**Dependence of the band gap of CdF2 (fluorite) on the biaxial strain in the (001) plane**

At which biaxial strain in the (001) plane does the band gap of CdF2 (fluorite) come to 2.97 eV, within 0.01 eV? I answered this with calculations using AM05 in SIESTA. Only -1.6, -0.8, 0, +0.8 and +1.6 % can be used as settings.

At -1.6 %, the first calculation yields 3.01 eV. First run: an extreme setting, and the value is too high. There is nothing further out in that direction, so the search moves the other way. 0 % gives 2.97 eV. That is close enough to the target of 2.97 eV, and no further runs were needed.